The formation energy is to be calculated with rVV10 in the unnamed plane-wave code, one crystal at a time, until one of 13 crystals that contain niobium is found with a value of -1.090 eV/atom, within 0.080 eV/atom.

For every candidate, the mean atomic mass is known in advance:

| candidate | mean atomic mass (u) |
|---|---|
| Nb3SnS8 (P-3m1) | 54 |
| Nb3WTe4Se4 (P3m1) | 107 |
| Nb2SO3 (Pm) | 44 |
| NbMoSe3S (P3m1) | 76 |
| TiNbSe (P4/nmm) | 73 |
| Nb2WMoSe4S4 (Pm) | 76 |
| ScZr2NbF6 (Amm2) | 43 |
| NbMoS4 (Cm) | 53 |
| NbWMo2S8 (P-6m2) | 60 |
| Nb4Te5S3 (Cm) | 92 |
| Ca2NbBiO6 (Pmm2) | 48 |
| NbWMo2Se8 (P-6m2) | 92 |
| TaNbTeSe3 (P3m1) | 106 |

The choice of candidates is guided by a trend seen in earlier results for crystals that contain niobium: where the mean atomic mass is higher, the formation energy is mostly higher as well.

Starting with Nb2WMoSe4S4, the calculated formation energy is -0.843 eV/atom. Since the value is too high, the next crystal should have a lower mean atomic mass. The choice is TiNbSe, at 73 u, and it yields -0.710 eV/atom. This runs against the rule of thumb: the result for TiNbSe lies further from the target. The mean atomic mass is therefore not the only thing that matters, and the search proceeds. Since the value is too high, the next crystal should have a lower mean atomic mass. The choice is NbWMo2S8, at 60 u, and it yields -0.990 eV/atom. The straight line through the two latest results reaches the target at a mean atomic mass near 55 u, so Nb3SnS8, at 54 u the nearest remaining choice, is calculated next. It gives -0.932 eV/atom. The result for Nb3SnS8 moved away from the target, against the rule of thumb, so the mean atomic mass is not all that counts. The search continues. Because the last result exceeds the target, Ca2NbBiO6 is taken next for its lower mean atomic mass of 48 u. Its result is -2.514 eV/atom. A linear estimate from the last two results places the target near a mean atomic mass of 53 u. The closest remaining candidate is NbMoS4, with 53 u, which yields -1.064 eV/atom. The deviation is within the tolerance. The crystal sought has therefore been found after six runs.